# Search over pressure for the target lattice parameter a of AlInCdO4 (R3m)

For AlInCdO4 (R3m), the pressure is varied until the lattice parameter a equals 3.3454 Å within 0.0030 Å. Each run is a PBE calculation in SIESTA. The set of permitted settings is 0, 1.5, 3, 4.5 and 6 GPa. Runs outside this set are not possible.

Starting at 0 GPa, the calculation gives 3.3853 Å.
Pressure usually shortens the lattice parameters. With the value too high, this points to 1.5 GPa as the next setting. Result: 3.3720 Å.
Drawing a straight line through the last two points puts the target near 4.5 GPa. The run at 4.5 GPa, the closest available setting, gives 3.3463 Å.
This is within tolerance of the target, and the search ends.